### AuPd3Sn2 (P-3m1): finding the strain along [1-100] under uniaxial stress that gives the wanted transverse strain

The task: find the strain along [1-100] under uniaxial stress at which AuPd3Sn2 (P-3m1) has a transverse strain of -0.8 %, within 0.1 %. We use PBEsol in GPAW for each run. Keep the available settings in mind. They are -2, -1, +1 and +2 %, and nothing in between.

First run: at +1 %, we get -0.4 %.

The last value was too high. Since a crystal that is stretched in one direction usually shrinks across it, the right move is toward +2 %. The result there is -0.8 %. That falls within the tolerance. We are done after two runs.